**Selecting from crystals of two elements by their band gap**

Here we search among 10 crystals of two elements for one with a band gap of 1.982 eV, within 0.100 eV. Each candidate is calculated in turn with revPBE in PySCF 2.15.1. The calculations start from structures that had already been relaxed with PBEsol. The table below lists the known mean atomic mass of each candidate.

| candidate | structure | mean atomic mass (u) |
|---|---|---|
| SiC | wurtzite | 20.05 |
| CsRb3 | Fm-3m | 97.33 |
| AgCl | CsCl type | 71.66 |
| LaIn3 | Cu3Au type | 120.84 |
| SnO2 | P3_221 | 50.24 |
| ZnTe | wurtzite | 96.49 |
| TiO2 | P3_221 | 26.62 |
| BaSe2 | Cmcm | 98.42 |
| Ta2Si | I4/mcm | 129.99 |
| WC | zinc blende | 97.93 |

For crystals of two elements, earlier results suggest that the band gap is mostly smaller where the mean atomic mass is higher. We let this guide the search.

Our first choice is WC. Its band gap is 0.000 eV. Too low, so we move to a lower mean atomic mass and try SnO2 (50.24 u). Its result is 1.930 eV. With this result inside the tolerance, the search has found its crystal after two runs.